### Search for a target minimum optical phonon frequency in a set of crystals of space group R3m

Among 13 crystals of space group R3m, a crystal with a minimum optical phonon frequency of 12 cm⁻¹, within 3 cm⁻¹, is sought. The candidates are calculated individually with PET-OMAD-S in UPET 0.3.1. The mean nearest-neighbour distance of each candidate is known from earlier calculations and is listed below.

```
candidate	mean nearest-neighbour distance (Å)
MgZnO2	1.97
AlGa3InN5	1.95
Al2Ga2Sb3As	2.58
MgCdSe2	2.59
In5As3P2	2.58
ScAlSb2	2.70
Ge4PbTe2Se3	2.81
Hg4Te3Se	2.76
Ga2In5As7	2.56
TaVMo2C4	2.13
ZnInPS	2.39
Al4Ga3As2P5	2.38
Si7C3	1.98
```

Earlier results for crystals of space group R3m show that those with a larger mean nearest-neighbour distance mostly have a lower minimum optical phonon frequency. This relation guides the choice of the next candidate. MgZnO2 is calculated first. Its minimum optical phonon frequency is 115 cm⁻¹. Since the value exceeds the target, the next candidate has a larger mean nearest-neighbour distance. This is Hg4Te3Se (2.76 Å), which yields 13 cm⁻¹. With this result inside the tolerance, the crystal is identified and the search stops.